Objective: identify which of 11 crystals of space group C2 has an effective hole mass of 3.207 mₑ, within 0.100 mₑ. The effective hole mass is calculated with mBJ in VASP 6.6.1, one candidate at a time. The crystal structures were relaxed beforehand with a different method, PBEsol. Band gap for each candidate, from earlier calculations:

```
candidate	band gap (eV)
HfZnSi2O7	6.317
Si3GeO8	7.143
Al3Ga4As7	2.039
ZnBeGe2As2P2	1.354
Si2Ge3PbN8	2.315
Si2CO6	8.607
Pb2P2S7	2.467
Al5Ga2As7	2.186
SiGe2SnO8	5.131
Hf2CO6	5.926
SnC2O6	4.560
```

Among crystals of space group C2, band gap and effective hole mass mostly rise together in earlier results: a larger band gap goes with a larger effective hole mass. The search uses this. The search starts with HfZnSi2O7, which gives 2.165 mₑ. The result is below the target, so the next candidate has a larger band gap: Si2CO6, at 8.607 eV. It gives 3.140 mₑ. This crystal is the one sought. The search is complete.